# Finding a given substitution energy among point defects in crystals that contain aluminium

Which of 15 point defects in crystals that contain aluminium comes to a substitution energy of 0.438 eV, give or take 0.090 eV? To find out, r2SCAN calculations in the unnamed code are run for one candidate at a time.

The table below lists the change in volume per atom for each candidate, taken from earlier calculations.

```
candidate    crystal structure                      defect  change in volume (%)
Ti3AlC                   Pm-3m  Nb-doped, cell of 40 atoms                  0.38
Al                         fcc  Si-doped, cell of 36 atoms                 −0.40
Ba3Al3Ga2             P6_3/mmc   K-doped, cell of 32 atoms                 −0.07
NbAl5Ni2                I4/mmm  Co-doped, cell of 32 atoms                 −0.24
AlGaBAs3                  P3m1  Si-doped, cell of 54 atoms                 −0.22
Al2Pt             antifluorite  Zn-doped, cell of 24 atoms                  0.08
Al3Ga4Sb7                   Cm  As-doped, cell of 42 atoms                 −1.20
MgAlAu2               P6_3/mmc  Zn-doped, cell of 32 atoms                  0.04
Al3GaSb2AsP                 Pm  Sn-doped, cell of 32 atoms                  0.03
AlGaW2B2                  Amm2  Zn-doped, cell of 30 atoms                 −0.02
Al7As5P2                   R3m  Ge-doped, cell of 42 atoms                  0.26
Al5Mo                   P6_322  In-doped, cell of 36 atoms                  1.35
Al3Ni2                   P-3m1  Hg-doped, cell of 30 atoms                  1.57
AlGa3P4                  P-43m  Ni-doped, cell of 32 atoms                 −0.95
Mg6AlSn                  P-6m2  Ag-doped, cell of 24 atoms                 −1.27
```

Among point defects in crystals that contain aluminium, a larger change in volume per atom has generally gone together with a higher substitution energy in earlier results, which helps to decide which candidate to try.

The calculation for In-doped Al5Mo, the first candidate, yields a substitution energy of 1.184 eV. As the result is too high, the search moves to a smaller change in volume per atom and takes Nb-doped Ti3AlC (0.38 %), which comes out at 0.651 eV. By a linear estimate from the last two results, the target corresponds to a change in volume per atom near −0.01 %. The closest remaining candidate is Zn-doped AlGaW2B2 (−0.02 %), which yields 0.473 eV. The answer is therefore Zn-doped AlGaW2B2, with 0.473 eV, found in three runs.